Which of 11 crystals of space group Cc has a band gap of 0.36 eV within 0.08 eV? Band gap is calculated one candidate at a time with PBEsol in GPAW. Prior structure relaxation: PBE.

Mean atomic mass, already known, for each candidate:

| candidate | mean atomic mass (u) |
|---|---|
| GaCuAsCl | 61 |
| Ge2CSO | 41 |
| Zn3BeTe4 | 89 |
| SiSnN2O | 38 |
| Ti2N2O | 28 |
| Ga3As2P | 65 |
| AlGa2N3 | 35 |
| Cu2SnO3 | 49 |
| NbSbO5 | 42 |
| Hg4GeS6 | 97 |
| BaSbCl | 98 |

In earlier results for crystals of space group Cc, mean atomic masses and band gaps mostly move in opposite directions: a higher mean atomic mass usually means a smaller band gap. This guides the choice. Starting with Ga3As2P: band gap 0.61 eV. The value is above the target, so the next candidate has a higher mean atomic mass. This is Zn3BeTe4 (89 u), which gives 1.52 eV. Contrary to the rule of thumb, Zn3BeTe4 moved the result away from the target. Something besides mean atomic mass matters here. The search goes on. As the result exceeds the target, the next candidate should have a higher mean atomic mass. BaSbCl, with 98 u, yields 0.00 eV. Linear estimate for mean atomic mass: about 96 u. Next Hg4GeS6, the nearest remaining at 97 u: 0.32 eV. This crystal is the one looked for, and the search ends here.